### Finding a target density of states near the Fermi level among crystals that contain tantalum

The task is to find, among 11 crystals that contain tantalum, a crystal with a density of states near the Fermi level of 0.82 states/eV per atom, within 0.02 states/eV per atom. Candidates are calculated one after another with PBEsol in VASP.

The following table gives the volume per atom of the candidates, as obtained in earlier calculations.

| candidate | structure | volume per atom (Å³) |
|---|---|---|
| TaNbV2C4 | C2/m | 9.91 |
| TaRuSn2O6 | Pmm2 | 12.78 |
| TaVO4 | I-4m2 | 12.07 |
| HfTi2TaN4 | I-4m2 | 10.17 |
| Ta2V2CrN5 | P3m1 | 9.27 |
| TaAs | P6_3/mmc | 21.26 |
| LuYZrTa | Pmm2 | 23.53 |
| SrTaSi2Sn2 | Amm2 | 22.45 |
| Ta2WMo2 | I4mm | 16.20 |
| TiTa2W2C5 | C2/m | 10.47 |
| HfTaRu4Si4 | P4/mmm | 14.89 |

In earlier results for crystals that contain tantalum, the volume per atom and the density of states near the Fermi level mostly rise together: a larger volume per atom goes with a higher density of states near the Fermi level. This is used to select the next candidate.

1. Starting with Ta2WMo2, the density of states near the Fermi level is found to be 0.50 states/eV per atom.
2. The value is below the target, which points to a larger volume per atom. Accordingly, LuYZrTa (volume per atom 23.53 Å³) is calculated and gives 0.98 states/eV per atom.
3. According to a straight line through the last two points, the target lies at a volume per atom of about 21.09 Å³. The remaining candidate closest to this is TaAs (21.26 Å³), giving 0.53 states/eV per atom.
4. From the last two results, a linear estimate places the target near a volume per atom of 22.72 Å³. SrTaSi2Sn2, with 22.45 Å³, is the nearest candidate left and gives 0.53 states/eV per atom.

After four runs, the search ends without a match. The results so far, together with the rule that guided the search, place the wanted crystal at a volume per atom between 22.45 Å³ and 23.53 Å³, yet none of the remaining candidates falls within that interval. The closest result was obtained for LuYZrTa, at 0.98 states/eV per atom.